Screening crystals that contain cadmium for a given volume per atom

Which of 12 crystals that contain cadmium has a volume per atom of 23.34 Å³, within 0.50 Å³? We answer this by calculating the volume per atom of one candidate after another with PBE in the unnamed code. The mean atomic mass of each candidate is already known and is listed below.

| candidate | structure | mean atomic mass (u) |
|---|---|---|
| ZnCd2O3 | P3m1 | 56 |
| Cd2TeSe5 | C2/m | 93 |
| CdF | R-3m | 66 |
| CdS | R3m | 72 |
| Be3CdS4 | I-42m | 33 |
| Cd4O3 | P-62m | 71 |
| Cd4SeS3 | P-4m2 | 78 |
| CdSe | P4/mmm | 96 |
| Cd4O3 | P-43m | 71 |
| Be3CdF2 | P6/mmm | 30 |
| ZnCd2SeS2 | Cmc2_1 | 72 |
| Cd2Se3 | P4/mmm | 92 |

Earlier results for crystals that contain cadmium link a higher mean atomic mass to a larger volume per atom in most cases, and the candidates are chosen accordingly.

The first candidate is CdS, with a calculated volume per atom of 26.09 Å³. Being above the target, the result calls for a lower mean atomic mass. The next candidate, ZnCd2O3 at 56 u, gives 15.28 Å³. The linear estimate from the last two results places the target near a mean atomic mass of 68 u. The closest remaining candidate is CdF, at 66 u, which yields 16.37 Å³. Being below the target, the result calls for a higher mean atomic mass. The next candidate, Cd4O3 (P-62m) at 71 u, gives 23.08 Å³. This crystal meets the target, and no further candidates are examined.